**Searching crystals that contain zinc for a target formation energy**

Question: which of 13 crystals that contain zinc reaches a formation energy of -0.84 eV/atom, within 0.06 eV/atom? I answer it one calculation at a time, with PBE+D3(BJ) in SIESTA 5.4.2. The volume per atom of every candidate is already known from earlier calculations. I list them here.

| candidate | structure | volume per atom (Å³) |
|---|---|---|
| MgZnO2 | P3m1 | 12.1 |
| MgZn3TeS3 | P3m1 | 22.7 |
| MgZnCdHgTe4 | I-4 | 33.0 |
| ZnSe | wurtzite | 23.3 |
| ZnIn2Se4 | Ama2 | 27.1 |
| ZnO | wurtzite | 12.2 |
| ZnIn2Te2Se2 | Fmm2 | 30.6 |
| MgZn3Sn2Se3S3 | P31m | 25.0 |
| ZnCdSiGeO6 | R3 | 10.4 |
| ZnCdHgSe3 | P3m1 | 27.6 |
| ZnIn2Se4 | Aem2 | 27.0 |
| Zn7Se6S | Imm2 | 22.7 |
| Mg3Zn2Se5 | Immm | 19.5 |

For crystals that contain zinc, I know from earlier results that the formation energy is mostly higher when the volume per atom is larger. I pick candidates accordingly. Starting with ZnO: -1.47 eV/atom. Too low a result was obtained, and the next candidate, Mg3Zn2Se5, was picked for its larger volume per atom of 19.5 Å³. Its result is -0.98 eV/atom. Below target. The next choice is MgZn3TeS3, with a larger volume per atom of 22.7 Å³, giving -0.82 eV/atom. This crystal meets the target. Done after three runs.